# Finding the strain along [0001] under uniaxial stress that gives Y2Te2O (P-6m2) the wanted minimum direct gap

I need the strain along [0001] under uniaxial stress at which Y2Te2O (P-6m2) has a minimum direct gap of 1.05 eV, with a tolerance of 0.03 eV. To find it I ran AM05 calculations in VASP at several settings. The settings open to me are -2, -1, 0, +1 and +2 %. Nothing in between can be run.

At +2 % the result is 0.53 eV. I began at one end of the available settings. The value was too low, so the only settings left to try were on one side, and I continued with 0 %. It gave 0.79 eV. The straight line through the last two results meets the target at about -2.0 %. At -2 %, the closest setting, the result is 1.05 eV. That is within tolerance, so I stopped there.